Here we search for the thickness of a film with (11-20) faces that gives Ge2PbC (P-6m2) a density of states near the Fermi level of 0.26 states/eV per atom, within 0.01 states/eV per atom, using LDA in GPAW. The structures themselves were relaxed with PBE, not with the method used for the values. Keep in mind that runs can be done at 3.9, 5.9, 7.9 and 9.8 Å and nowhere in between.

At 3.9 Å, the first result is 0.55 states/eV per atom. The first result, taken at an end of the range, was too high. That leaves settings on one side only, so we go on with 5.9 Å, which yields 0.37 states/eV per atom. That step went the right way but not far enough, so we go on to 7.9 Å. It gives 0.36 states/eV per atom. The result moved toward the target but did not reach it. Going further, to 9.8 Å, gives 0.26 states/eV per atom. The result is within the tolerance, so no more runs are needed. The search took four runs.